### Pressure required for a given maximum zone-centre phonon frequency without LO shift in MgAlGaO4 (R3m)

At which pressure does the maximum zone-centre phonon frequency without LO shift of MgAlGaO4 (R3m) reach 741 cm⁻¹, within 2 cm⁻¹? This is determined by calculations with PBEsol in VASP. No settings other than 0, 3, 6 and 9 GPa can be run.

The search begins at 9 GPa, which gives 756 cm⁻¹.

The first run was made at an end of the available range and gave a value that was too high, so only settings on one side remain. 6 GPa was run next and gave 740 cm⁻¹. This is within the tolerance, and the search ends.